**Searching crystals that contain caesium for a wanted mean nearest-neighbour distance**

The task is to find a crystal among 13 crystals that contain caesium whose mean nearest-neighbour distance is 3.0648 Å. A deviation of 0.0600 Å is allowed. We calculate one candidate after another with r2SCAN+D3(BJ) in GPAW.

The mean atomic mass is already known for each candidate. The table lists it.

| candidate | structure | mean atomic mass (u) |
|---|---|---|
| CsCl | CsCl type | 84.18 |
| Cs3Bi | Fm-3m | 151.93 |
| CsPbICl2 | P4/mmm | 107.58 |
| Cs2SnF6 | Fm-3m | 55.39 |
| Cs2SiF6 | Fm-3m | 45.32 |
| CsBe2BO3F2 | R32 | 27.53 |
| CsNaS | P4/nmm | 62.65 |
| CsMgBiH6 | P3m1 | 41.36 |
| CsPbBr3 | cubic perovskite | 115.96 |
| CsKS | P4/nmm | 68.02 |
| CsPbIBr2 | P4/mmm | 125.36 |
| CsCl | rock salt | 84.18 |
| Cs2GeF6 | Fm-3m | 50.27 |

We know something about crystals that contain caesium from earlier results. Their mean atomic mass and mean nearest-neighbour distance mostly rise together. So a candidate with a higher mean atomic mass likely has a larger mean nearest-neighbour distance.

We start with CsCl (CsCl type). The result is 3.5501 Å. The result is above the target. The next candidate should have a lower mean atomic mass. We take CsNaS, whose mean atomic mass is 62.65 u. It gives 3.0667 Å. CsNaS gives 3.0667 Å, which is within the tolerance. The search is complete after two runs.